## Mean nearest-neighbour distance of ScN (rock salt) and the share of Sc replaced by Ga required for a given value

Which share of Sc replaced by Ga gives ScN (rock salt) a mean nearest-neighbour distance of 2.24 Å, to a tolerance of 0.01 Å? Runs with PET-OMAD-S in UPET 0.3.1 settle the question. The settings open to calculation are restricted to 0, 25, 50, 75 and 100 %.

A first run at 75 % gives 2.15 Å. Since the result is too low and its trend with the setting is not yet known, a further run follows at 100 %, with 2.11 Å. Drawing a straight line through the two latest results gives roughly 19 %. The run is made at 25 %, the nearest available, and returns 2.21 Å. The straight line through the two most recent results meets the target at about 2 %. The nearest possible setting is 0 %, and it gives 2.23 Å. The result meets the target within the tolerance, and the search stops here, after four runs.

The complete sequence of runs is tabulated below.

| share replaced (%) | mean nearest-neighbour distance (Å) |
|---|---|
| 75 | 2.15 |
| 100 | 2.11 |
| 25 | 2.21 |
| 0 | 2.23 |